Using SevenNet and SevenNet-0, we search for the share of Ga replaced by Al at which Ga3InO6 (Cm) reaches a mean nearest-neighbour distance of 1.906 Å within 0.003 Å. Calculations are available only at the following settings: 0, 33.3, 66.7 and 100 %.

To start, we try 100 %, which gives 1.833 Å.

Our first choice was an extreme setting, and it produced a value that is too low. Only one side of the range is left to search. Running 66.7 % gives 1.839 Å.

Still short of the target, so we continue to 33.3 %, which gives 1.900 Å.

The last step helped but did not go far enough. At 0 % the result is 1.907 Å.

That value lies close enough to the target of 1.906 Å, and the search stops after four runs.

For exactly 1.906 Å, interpolation between the runs gives about 4.8 %.